This entry tracks the search for the biaxial strain in the (001) plane that brings the minimum direct gap of La2Ti2O7 (Cmc2_1) to 3.06 eV, within 0.01 eV, using rev-vdW-DF2 calculations in CP2K. Runs exist for -2.25, -1.5, -0.75 and 0 % and for no other settings.

A first calculation at −1.5 % comes out at 3.10 eV. Too high so far. To see which way the value moves, we add a run at −0.75 %, which gives 3.05 eV.

This lands within the tolerance around the target of 3.06 eV, so no further runs are needed. By interpolation between runs, the setting for exactly 3.06 eV is about −0.900 %.